Which of 13 crystals that contain nitrogen has a formation energy of -1.666 eV/atom, within 0.070 eV/atom? The formation energy is calculated with r2SCAN+D3(BJ)-ATM in the unnamed plane-wave code, one candidate at a time.

From earlier calculations, the mean nearest-neighbour distance is known for every candidate:

```
candidate               mean nearest-neighbour distance (Å)
Al2GaIn2N5 (R3m)                                       1.94
Sc4InN5 (I4/mmm)                                       2.23
TaNO (P2_1/c)                                          2.02
ZnH10C10N2Cl4 (P2_1/c)                                 1.31
AlBPN (P3m1)                                           1.77
Ba6NO3F2 (C2/m)                                        2.72
Sc3Al3Ga2In3BN12 (P3)                                  1.90
ZnAlNO (Pca2_1)                                        1.86
HfTiCN (P3m1)                                          2.23
ZnH10C10N2F4 (P2_1/c)                                  1.23
Al3B5N8 (P3m1)                                         1.62
Y2ScInN4 (C2/m)                                        2.33
ScAlIn2N4 (Fmmm)                                       2.17
```

Among crystals that contain nitrogen, a larger mean nearest-neighbour distance has mostly gone with a lower formation energy in earlier results. The search uses this as a guide. The search begins with ZnH10C10N2F4, which gives -0.563 eV/atom. ZnAlNO follows, as its mean nearest-neighbour distance of 1.86 Å is larger and the last result was too high. The result is -1.706 eV/atom. That value lies within the tolerance, and the search among crystals ends here after two runs.